Selecting, from films with (0001) faces, a crystal of given work function

This section searches 11 films with (0001) faces for one whose work function equals 5.323 eV, allowing a deviation of 0.040 eV. Each candidate is calculated separately in VASP with PBEsol.

The following table lists the mean nearest-neighbour distance of the candidates, taken from earlier calculations.

| candidate | crystal structure | film | mean nearest-neighbour distance (Å) |
|---|---|---|---|
| Ni3S2(0001) | R32 | 9.3 Å | 2.1911 |
| IrRu2(0001) | – | 13 Å, Ru at the surface | 2.6377 |
| CuAu2(0001) | P-3m1 | 13.2 Å | 2.6453 |
| CrSi2(0001) | P6_422 | 6.3 Å | 2.3990 |
| NiRh2Si2(0001) | – | 10 Å, Ni at the surface | 2.3468 |
| AgAu(0001) | – | 10 Å, Au at the surface | 2.8528 |
| Ir3W(0001) | P6_3/mmc | 11.0 Å | 2.6392 |
| Zr3Hf(0001) | P6_3/mmc | 10.2 Å | 3.0072 |
| Zr(0001) | hcp | 12.8 Å | 3.0500 |
| Mg3Sn(0001) | P6_3/mmc | 15.6 Å | 3.1069 |
| Ti3Ta2(0001) | – | 12 Å, Ta at the surface | 2.8434 |

In selecting candidates, use is made of the observation, based on earlier results for films with (0001) faces, that a larger mean nearest-neighbour distance is mostly associated with a smaller work function.

1. The calculation for Mg3Sn(0001), taken first, gives 3.736 eV.
2. Since the result falls short of the target, the next candidate is chosen with a smaller mean nearest-neighbour distance. This is Ni3S2(0001), with a mean nearest-neighbour distance of 2.1911 Å, and its calculation yields 5.335 eV.

This crystal is therefore the one that was sought, and the search ends after two runs.